Calculations with PET-OMAD-S in UPET are used to find which of 14 crystals of space group R3m has an elastic constant C13 of 101.3 GPa, within 8.0 GPa. They are made for one candidate at a time.

The table below lists the mean nearest-neighbour distance of each candidate, as known from earlier calculations.

```
candidate    mean nearest-neighbour distance (Å)
TaVMo2C4                                   2.131
BaSrIN                                     2.872
Ga2In3AsP4                                 2.457
TaVWC2                                     2.104
VGaGeC                                     2.077
B5Sb4As                                    2.198
GaInB2N4                                   1.693
Hf3Ta2Nb2N7                                2.201
MgGeSbP                                    2.519
Si5Ge4C                                    2.239
Zr2Nb2RuN5                                 2.184
GaIn6Sb7                                   2.783
Zn7CdTe8                                   2.638
Li3Zr2Ir3B                                 2.217
```

Within crystals of space group R3m, earlier results show a larger mean nearest-neighbour distance mostly paired with a lower elastic constant C13, and this is what guides the choice here. First we calculate Zn7CdTe8, which gives 28.4 GPa. The value falls short, so we pick Ga2In3AsP4, whose mean nearest-neighbour distance is smaller at 2.457 Å. It yields 38.2 GPa. To bring the value up, we move to a smaller mean nearest-neighbour distance and take Hf3Ta2Nb2N7, at 2.201 Å. The calculation gives 227.4 GPa. A straight line through the last two points meets the target at a mean nearest-neighbour distance of about 2.372 Å. The nearest candidate left, Si5Ge4C with 2.239 Å, gives 48.3 GPa. This is too low, so the next candidate should have a smaller mean nearest-neighbour distance: Li3Zr2Ir3B, with a mean nearest-neighbour distance of 2.217 Å. It gives 79.9 GPa. After five runs, the search stops here with nothing found. Read together with the rule that guided the choice of candidates, the results place the mean nearest-neighbour distance of the wanted crystal between 2.201 Å and 2.217 Å. No candidate that remains untried has a mean nearest-neighbour distance in that interval, and the nearest value obtained was 79.9 GPa, for Li3Zr2Ir3B.